At which share of Se replaced by S does the lattice parameter c of Zn2AlAgSe4 (I-42m) reach 10.78 Å, within 0.03 Å? We answer this with PBEsol calculations in the unnamed code. Runs can be performed at 0, 25, 50, 75 and 100 %, but not at any intermediate setting.

Our first run is at 0 % and gives 11.21 Å. The first run used an end setting of the range and gave a value that is too high, so only settings on one side remain. We therefore continue with 50 %, which gives 10.93 Å. By a linear estimate the target lies near 77 %. The nearest setting we can use is 75 %, which gives 10.78 Å. The result falls within the tolerance, and no further runs are needed.